## Pressure required for a target Fermi velocity in TaCoRhRu (Pmmm)

The aim is to find the pressure at which TaCoRhRu (Pmmm) has a Fermi velocity of 3.725 ×10⁵ m/s, to within 0.007 ×10⁵ m/s. Calculations were performed with LDA using GPAW 26.7.0. Structural relaxation was carried out separately, with PBE, before the properties were computed. Results exist for the settings 0, 2.5, 5 and 7.5 GPa only. Intermediate settings were not computed.

The first run, at 0 GPa, gives 3.680 ×10⁵ m/s. A value that is too low at the outermost setting leaves only one direction open. This was the outcome of the first run, and the search continued with 5 GPa, which gave 3.773 ×10⁵ m/s.

A linear estimate from the last two results places the target near 2.4 GPa. The closest setting, 2.5 GPa, gives 3.727 ×10⁵ m/s. With this result the target of 3.725 ×10⁵ m/s is met within the tolerance, and the search ends.